Here the question is which of 11 crystals of four elements reaches a volume per atom of 25.1 Å³ within 0.6 Å³, answered by calculating one candidate at a time with HSE12s in the unnamed code. For each candidate, the known mean atomic mass is given in the following table.

```
candidate,mean atomic mass (u)
In4CN2O (I-42m),64.41
AlGaAg2O4 (R-3m),47.06
AlGaAu2O4 (R-3m),69.33
LiCoIrSi (F-43m),71.54
Mg2TiGeSe6 (R3),64.29
Ga2Cu2Te3S (C2),85.17
Al4Co2AgRu (I4/mmm),54.34
Cu4SiGeTe6 (Cm),93.37
Mg2HfGeSe6 (R3),77.36
Mg2GeSnSe6 (R3),71.38
BaYFe2O5 (P4/mmm),46.44
```

Since, for crystals of four elements, a higher mean atomic mass has mostly been found together with a larger volume per atom, this trend served as a guide for the choice.

1. For LiCoIrSi, the first candidate, the result is 10.9 Å³.
2. Below target. Next is Cu4SiGeTe6, chosen for its higher mean atomic mass (93.37 u), with the result 26.9 Å³.
3. Too high. A crystal with a lower mean atomic mass is chosen, Ga2Cu2Te3S (85.17 u), and gives 25.3 Å³.

The search thus ends with this crystal, which meets the target within the tolerance.